## Tuning the volume per atom of ZrTi2VSi4 (Pmmm) by pressure

At what pressure would the volume per atom of ZrTi2VSi4 (Pmmm) reach 14.884 Å³, within 0.060 Å³? Calculations with r2SCAN in the unnamed code were used to find out. Only a fixed set of settings was available for the simulations: 0, 3, 6 and 12 GPa.

The initial run was made at 6 GPa and gave 14.281 Å³. With the current value too low, the search drew on a basic fact: pressure lowers the volume per atom. Following it, the next run was made at 3 GPa and gave 14.565 Å³.

Drawing a straight line through the two latest results suggested about -0.4 GPa. The nearest setting, 0 GPa, gave 14.886 Å³. That was close enough to 14.884 Å³, and the search ended after three runs.

The following table gathers the runs described so far, from first to last.

```
pressure (GPa)  volume per atom (Å³)
6                             14.281
3                             14.565
0                             14.886
```